A density of 2.71 g/cm³, within 0.30 g/cm³, is wanted from one of 11 crystals of the NiAs type. Calculations with PBEsol in VASP 6.6.1 test the candidates one after another.

The candidates and their known mean atomic mass are as follows.

```
candidate  mean atomic mass (u)
SiGe                      50.36
TiTe                      87.73
IrS                      112.14
ZnO                       40.69
CuI                       95.22
NiGe                      65.66
HgP                      115.78
NaF                       20.99
BeS                       20.54
PbSe                     143.09
VH                        25.98
```

A guide for crystals of the NiAs type: when the mean atomic mass is higher, the density is mostly higher. Earlier results show this.

We start with TiTe, which gives 6.99 g/cm³. The value is too high. Next comes VH, whose mean atomic mass is lower, at 25.98 u. It gives 5.62 g/cm³. That is too high. So we take a crystal with a lower mean atomic mass: BeS, at 20.54 u. It gives 2.82 g/cm³. So this crystal is the one. The search took three runs.